Search among films with (110) faces for a given electron affinity

This section searches 10 films with (110) faces for one with an electron affinity of 2.858 eV to within 0.070 eV, calculating the electron affinity of each candidate in turn with HSE06@PBE in GPAW. The calculations used structures previously relaxed with PBEsol. The candidates and their band gap, taken from earlier calculations:

```
candidate         crystal structure                     film  band gap (eV)
Li2GeO3(110)                 Cmc2_1                    4.8 Å          5.116
Hf3Sn3S10O2(110)                  –    8 Å, O at the surface          1.675
MgZnO2(110)                       –   8 Å, Zn at the surface          2.981
HfSiO4(110)                I4_1/amd                   11.6 Å          6.390
MgSiAs2(110)                  I-42d                   12.6 Å          1.620
Ga5Sb2As3(110)                    –  10 Å, Sb at the surface          0.904
Na2HF(110)                   P4/mmm                    4.7 Å          4.741
LiAlF4(110)                   P-43m                    5.9 Å          9.098
ZnSe(110)               zinc blende                   12.0 Å          2.743
Sn7Se5S2(110)                  C2/m                    8.1 Å          1.232
```

Trend for films with (110) faces from earlier results: larger band gap, mostly smaller electron affinity. The search follows this trend. The first candidate is Na2HF(110). Its electron affinity comes out as 0.710 eV. Below target, so the next choice is Ga5Sb2As3(110), with a smaller band gap of 0.904 eV. It yields 3.863 eV. Linear estimate from the last two points: target at a band gap of about 2.127 eV. Closest remaining candidate: Hf3Sn3S10O2(110), at 1.675 eV. Result: 4.837 eV. With Hf3Sn3S10O2(110) the result moved away from the target. The dependence on band gap is only approximate, and further candidates are tried. Since the result exceeds the target, the search turns to MgZnO2(110), whose band gap is larger, at 2.981 eV. Its result is 2.892 eV. With a deviation from 2.858 eV inside the tolerance, this crystal is the one sought.